Which of these 10 films with (110) faces that contain selenium has an electron affinity of 4.792 eV, within 0.080 eV? We'll check them one by one, using PBEsol in Quantum ESPRESSO 7.5. Earlier calculations gave the mean nearest-neighbour distance for every candidate. The table lists them.

```json
[
  {"candidate": "Pb2SeS(110)", "crystal structure": "P4/mmm", "film": "9.0 Å", "mean nearest-neighbour distance (Å)": 2.9112},
  {"candidate": "CaSe(110)", "crystal structure": "rock salt", "film": "4.2 Å", "mean nearest-neighbour distance (Å)": 2.7611},
  {"candidate": "InCuSe2(110)", "crystal structure": "I-42d", "film": "6.1 Å", "mean nearest-neighbour distance (Å)": 2.3992},
  {"candidate": "Pb3SeS2(110)", "crystal structure": "I4/mmm", "film": "6.0 Å", "mean nearest-neighbour distance (Å)": 2.6975},
  {"candidate": "SnSe(110)", "crystal structure": "rock salt", "film": "8.4 Å", "mean nearest-neighbour distance (Å)": 2.7705},
  {"candidate": "Cd2SeS(110)", "crystal structure": "P4/mmm", "film": "5.5 Å", "mean nearest-neighbour distance (Å)": 2.6545},
  {"candidate": "ZnSe(110)", "crystal structure": "zinc blende", "film": "12.0 Å", "mean nearest-neighbour distance (Å)": 2.4042},
  {"candidate": "LiAsSe2(110)", "crystal structure": "C2/m", "film": "5.4 Å", "mean nearest-neighbour distance (Å)": 2.4429},
  {"candidate": "HgSe(110)", "crystal structure": "zinc blende", "film": "8.8 Å", "mean nearest-neighbour distance (Å)": 2.5884},
  {"candidate": "Na2Se(110)", "crystal structure": "antifluorite", "film": "19.4 Å", "mean nearest-neighbour distance (Å)": 2.9027}
]
```

Here is a useful trend. Among films with (110) faces that contain selenium, when the mean nearest-neighbour distance is larger, the electron affinity is mostly smaller. Earlier results show this. We follow it. Let's begin with Cd2SeS(110). We get 4.658 eV. The value is too low, so we move to a smaller mean nearest-neighbour distance. We take HgSe(110) (2.5884 Å) and get 4.749 eV. That matches 4.792 eV. This is the one. It took two runs.